Target: an electron affinity of 3.84 eV, within 0.10 eV, among 13 films with (110) faces that contain chlorine. Each candidate is calculated in turn using PBEsol in VASP.

Earlier calculations supply the mean nearest-neighbour distance for the candidates, tabulated here.

```
candidate       crystal structure                     film  mean nearest-neighbour distance (Å)
Na3BrCl2(110)              I4/mmm                   11.4 Å                                 2.80
CsTlICl(110)                 P4mm                   13.7 Å                                 3.12
CsCl(110)               rock salt                   12.2 Å                                 3.37
KCl(110)                        –    9 Å, K at the surface                                 3.03
CsKCl2(110)                     –   9 Å, Cs at the surface                                 3.10
CaBrCl(110)                  P2/m                   10.6 Å                                 2.72
Li3ICl2(110)               I4/mmm                    8.2 Å                                 2.51
LiCuCl2(110)                    –   7 Å, Cu at the surface                                 2.30
NaLiCl2(110)                    –   7 Å, Na at the surface                                 2.54
Cu2Ag3Cl5(110)                  –  10 Å, Cu at the surface                                 2.45
NaCl(110)               rock salt                    7.9 Å                                 2.71
RbKCl2(110)                     –   9 Å, Rb at the surface                                 3.09
ZnCl2(110)                  I-42d                    7.8 Å                                 2.20
```

Among films with (110) faces that contain chlorine, a larger mean nearest-neighbour distance has mostly gone with a smaller electron affinity in earlier results. The choice follows this.

Starting with NaCl(110), the calculated electron affinity is 1.94 eV.

Too low, so the search moves to a smaller mean nearest-neighbour distance and takes ZnCl2(110), with 2.20 Å. The result is 3.83 eV.

Close enough to 3.84 eV, so this crystal is the one looked for.